### Reaching a set minimum direct gap in MgS2 (R-3m) by changing the thickness of a film with (11-20) faces

The question is at which thickness of a film with (11-20) faces the minimum direct gap of MgS2 (R-3m) reaches 1.732 eV, within 0.020 eV. We answer it with r2SCAN calculations in VASP 6.6.1. The settings we can actually compute are 3.9, 5.9, 7.9 and 9.8 Å, and no others.

Run one, at 9.8 Å: 1.630 eV. The first run used a setting at the end of the range. Its result was too low. Only settings on one side remain. The next run uses 7.9 Å. It gives 1.696 eV. We moved toward the target but not far enough. The next run, at 5.9 Å, gives 1.737 eV. This is close enough to 1.732 eV, within the tolerance. The search ends after three runs.